For NaCl (rock salt), we are looking for the pressure that gives a minimum direct gap of 8.39 eV within 0.03 eV. Each run is a G0W0@PBE calculation in ABINIT 10.8.3. The crystal structures were relaxed beforehand with PBEsol. The available settings are 0, 2, 4 and 6 GPa, and nothing in between can be run.

First up is the run at 6 GPa, which gives 8.78 eV. A value that is too high from the very end of the range narrows things down to one side. Our next run therefore used 4 GPa, and it returned 8.58 eV. A straight line through the last two runs reaches the target at about 2.1 GPa. The nearest setting we can use is 2 GPa, which gives 8.39 eV. That is within the tolerance, so the search ends here after three runs.